**Matching a required density among crystals that contain sulfur**

The search is for a crystal among 12 crystals that contain sulfur whose density is 3.31 g/cm³, within 0.20 g/cm³. Candidates are calculated one at a time with LDA in VASP.

Below, each candidate is listed with its mean atomic mass, which is already known.

```
candidate	mean atomic mass (u)
SnS2 (CdI2 type)	60.94
AuBS2 (I-42d)	67.97
ZnCdSeS (P3m1)	72.21
SiGeS4 (I4_1/a)	38.16
Bi4Te3S3 (Immm)	131.49
WMoSe2S2 (P-6m2)	83.64
CdS (P6_3mc)	72.23
HfV2WS8 (P2/m)	60.06
Mg3SeS2 (P-3m1)	36.00
CdZnS2 (P-4m2)	60.48
Cr2S3 (R-3)	40.03
Al4TeSe2S (R3m)	53.19
```

For crystals that contain sulfur, previous results indicate that the density is mostly higher where the mean atomic mass is higher. The search uses this to select candidates. The calculation for the first candidate, ZnCdSeS, yields 5.25 g/cm³. Since the value is too high, Cr2S3 is chosen next for its lower mean atomic mass of 40.03 u. It yields 4.51 g/cm³. Too high a result calls for a lower mean atomic mass. The choice falls on Mg3SeS2, whose mean atomic mass is 36.00 u, and it gives 3.36 g/cm³. This crystal meets the target, and the search ends after three runs.